This workflow searches for the pressure that brings the lattice parameter a of KScNb2O6 (P4/mmm) to 4.0030 Å (tolerance 0.0070 Å). Each run is a PBE calculation in VASP. The permitted settings are fixed at 0, 5, 10, 15 and 20 GPa, and no other values can be requested.

At 0 GPa, the initial run yields 4.0191 Å.

Because pressure usually shortens the lattice parameters and the current value is too high, the workflow selects 5 GPa as the next setting. It returns 3.9818 Å.

Between 0 GPa and 5 GPa, which are neighbours among the available settings, the result passes through 4.0030 Å without either run landing within the tolerance. The closest result is 4.0191 Å, from 0 GPa. Interpolating linearly gives an estimate of about 2.2 GPa.